## Finding the pressure that gives GeSb2Te3Se (Imm2) a chosen density

For GeSb2Te3Se (Imm2), a density of 6.310 g/cm³ is targeted, with a tolerance of 0.030 g/cm³. The pressure is varied, and each setting is calculated with r2SCAN in VASP. Each calculation must use one of the settings 0, 1, 2 and 3 GPa. Settings outside this list are not available.

The initial setting is 0 GPa. It gives 5.803 g/cm³. It is known that pressure raises the density. With the current value too low, this fixes the side on which the next setting lies. The run at 1 GPa gave 5.992 g/cm³.

Following a straight line through the two latest results, the target should lie near 2.7 GPa. The run is made at 3 GPa and yields 6.311 g/cm³. This result lies within the tolerance, so the search ends here.